We want to know at which share of S replaced by Se the lattice parameter c of MgHgS2 (R3m) comes to 20.25 Å, give or take 0.05 Å. The calculations were done with PBE in Quantum ESPRESSO 7.5. Keep in mind that we can run it at 0, 16.7, 83.3 and 100 %, and at no other setting.

I started at 100 %, which gave 21.06 Å.

Next comes 16.7 %, with a result of 20.23 Å. The reason for this choice is that the first run, at an end of the available settings, gave a value that was too high, which leaves only one side open. That meets the target within the tolerance, so there was no need to go further. In all, the search used two runs.